The task is to find the share of Si replaced by Ge at which ZrTiSi2 (Pmn2_1) has a distance to the site's neighbours of 2.6438 Å, within 0.0010 Å. Calculations with LDA, run in CP2K, provide the answer. The available runs cover 0, 6.25, 12.5 and 25 % and nothing in between.

At 0 %, the first calculation yields 2.6111 Å. The search began at one boundary of the settings, where the value proved too low. Moving to the only side left, it tries 12.5 % and finds 2.6443 Å. With the target reached within the tolerance, no further runs are needed. In total the search took two runs.